**Target formation energy for ZnCd3Te4 (P-43m): search over share of Te replaced by S**

Goal: a formation energy of -0.5490 eV/atom for ZnCd3Te4 (P-43m), within 0.0100 eV/atom, by varying the share of Te replaced by S. All runs use PBEsol in VASP. The available settings are 0, 25, 50, 75 and 100 %. Runs at other settings are not possible.

A first run at 25 % yields -0.4187 eV/atom. To find the direction from a result that is too high, a second run is made at 0 %, giving -0.3772 eV/atom.

The direction was wrong. A run at 75 %, on the other side, gives -0.5544 eV/atom. This meets the target -0.5490 eV/atom within the tolerance. The search ends here, after three runs.